At which strain along [0001] under uniaxial stress does the minimum direct gap of ZnHgS2 (P3m1) reach 0.40 eV, within 0.01 eV? Calculations with PBE in GPAW 26.7.0 answer this. Only the settings -1.6, -0.8, 0, +0.8 and +1.6 % are available for a run, and the search stays within them.

At 0 %, the first calculation yields 0.43 eV. The result lies above the target, and one run leaves the direction open. We therefore calculate at -0.8 % and find 0.46 eV. A linear estimate gives about +0.80 %. Since +0.8 % is the nearest available setting, we run it and get 0.39 eV. This lies within the tolerance, so the search stops after three runs.

We now gather the runs described so far into one table, keeping the order in which they are carried out.

```
strain (%)  minimum direct gap (eV)
0                              0.43
-0.8                           0.46
0.8                            0.39
```